### Biaxial strain in the (001) plane required for a target density in Li2Si2O5 (Ccc2)

For Li2Si2O5 (Ccc2), the biaxial strain in the (001) plane giving a density of 2.39 g/cm³, within 0.01 g/cm³, was sought. The runs used PET-MAD-S 1.6 in UPET. Runs were available for 0, +1, +2 and +3 %, and only for these.

At 0 %, the starting point, the result was 2.46 g/cm³. The result up to this point was too high, and stretching a crystal usually lowers its density. The search accordingly moved to +1 %, where the value was 2.43 g/cm³. A linear estimate from the last two runs put the target at about +2.3 %. The run was made at +2 %, the closest setting available, and gave 2.39 g/cm³. This was within the tolerance, and the search ended after three runs.